## Finding a crystal with a given elastic constant C11 among crystals that contain oxygen

This example searches among 9 crystals that contain oxygen. The goal is an elastic constant C11 of 148 GPa, within 6 GPa. Each run calculates one candidate with MACE-MPA-0 in MACE 0.3.16.

Start with what is known. Earlier calculations give the following formation energies for the candidates.

```
candidate,structure,formation energy (eV/atom)
InAgSO,R3m,-0.608
Ba3Ga2O6,I4/mmm,-2.422
Ba3Bi2O6,I4/mmm,-2.143
GaCuO2,P-6m2,-1.048
LuGaO3,R3c,-2.875
Ba3HfSn2O9,P4/mmm,-2.730
CsAsO2,P6_3/mmc,-0.968
MgHfO3,R3m,-3.007
ZrHfTiSiO8,I-4m2,-3.314
```

What do earlier results tell us? For crystals that contain oxygen, the elastic constant C11 is mostly lower when the formation energy is higher. We pick candidates with this in mind.

The search begins with LuGaO3, which gives 285 GPa.

The value is above the target. The next candidate should have a higher formation energy. We take GaCuO2, whose formation energy is -1.048 eV/atom. The result is 149 GPa.

This is the crystal sought. We found it after two runs.